Screening crystals that contain oxygen by mean nearest-neighbour distance

This entry searches 9 crystals that contain oxygen for one with a mean nearest-neighbour distance of 2.3789 Å, allowing 0.0200 Å. I calculate candidates in turn with PBEsol, using the unnamed code.

The following table gives the known mean atomic mass for every candidate.

```
candidate  structure  mean atomic mass (u)
Bi4AsIO4        C2/m                   110
SrSnO3          Imma                    51
CsKTl2O2         P-1                   102
ScGa2InO6      P-3m1                    40
NiO        rock salt                    37
SnPbSeO2        I4mm                    87
Sr2NiTeO6       Immm                    46
VPbO3           P4mm                    61
Mg6CuO7         R-3m                    23
```

For crystals that contain oxygen, earlier results suggest that a higher mean atomic mass mostly goes with a larger mean nearest-neighbour distance, and the choice of candidates follows this.

The first candidate is Sr2NiTeO6, and its mean nearest-neighbour distance comes out as 2.0551 Å. The value falls short, so I move to CsKTl2O2, where the mean atomic mass is higher (102 u). It gives 2.4843 Å. The last two results, on a straight line, call for a mean atomic mass near 88 u. SnPbSeO2 comes closest with 87 u and gives 2.3773 Å. The search is complete after three runs, since this crystal is the one that was looked for.